I search for the strain along [010] under uniaxial stress at which the band gap of Sn2TeS3 (C2) comes to 1.49 eV, accepting a deviation of 0.01 eV. Each run is an AM05 calculation in SIESTA 5.4.2. I did not relax the structures again, as this had been done beforehand with r2SCAN. For the calculations, I am limited to -2.4, -1.6, -0.8 and 0 %.

I start at 0 %, which gives 1.54 eV. Starting from the extreme setting gave a value that is too high, so I move inward to -0.8 %. The result is 1.51 eV.

A linear estimate from the last two runs puts the target at about -1.33 %. I use the nearest setting, -1.6 %, and obtain 1.49 eV. With this I have met the target of 1.49 eV after three runs.